Solving for pressure: the volume per atom of AuSn8Sb (C222)

For AuSn8Sb (C222), we search for the pressure at which the volume per atom equals 27.7 Å³ within 0.2 Å³. All runs use r2SCAN in the unnamed plane-wave code. Runs are possible at 0, 2, 4 and 8 GPa, and at no other setting.

At 2 GPa, the first calculation yields 26.6 Å³. We know that pressure lowers the volume per atom. With the current value too low, this points to 0 GPa, which yields 27.6 Å³. This matches the target 27.7 Å³ within the tolerance, so no further run is needed. The search uses two runs.